Among 13 crystals that contain chromium, we look for one with a mean nearest-neighbour distance of 2.0817 Å, within 0.0200 Å. Each candidate is calculated in turn with CHGNet 0.3.0 in the chgnet package.

Each candidate's mean atomic mass is already available, as listed here.

\begin{tabular}{lrr}
\hline
candidate & structure & mean atomic mass (u) \\
\hline
LaCrGe3 & P6\_3/mmc & 82 \\
YCrO3 & Pnma & 38 \\
CrSO6 & P4/mmm & 23 \\
CrAg2O2 & P-3m1 & 60 \\
CrNiAs & P-62m & 62 \\
Cr2Al & I4/mmm & 44 \\
Na2CrFeF6 & C2/m & 27 \\
TiCrCN & Cm & 31 \\
CrFe3O6 & R3 & 32 \\
CrSi2 & P6\_222 & 36 \\
CrF2 & P2\_1/c & 30 \\
Sr2CrReO6 & Fm-3m & 51 \\
Ti2Cr2CuAgS8 & Imm2 & 45 \\
\hline
\end{tabular}

Within crystals that contain chromium, earlier results link a higher mean atomic mass to a larger mean nearest-neighbour distance in most cases. This points the search to the next candidate.

The first candidate is CrNiAs, with a mean nearest-neighbour distance of 2.4289 Å.

To lower the result, we choose CrSi2, whose mean atomic mass of 36 u is lower. The calculation gives 2.4609 Å.

Against the rule of thumb, CrSi2 lies further from the target. Other factors than the mean atomic mass play a part, and we go on. To lower the result, we choose CrSO6, whose mean atomic mass of 23 u is lower. The calculation gives 1.6788 Å.

Based on a straight line through the last two values, the target lies at a mean atomic mass of approximately 30 u. The closest candidate not yet calculated is CrF2, at 30 u, and its result is 2.0401 Å.

A straight line through the last two results puts the target at a mean atomic mass of about 31 u. Of the remaining candidates, TiCrCN comes nearest, with 31 u, and it gives 2.0722 Å.

The search stops here, since this crystal meets the requirement. It took five runs.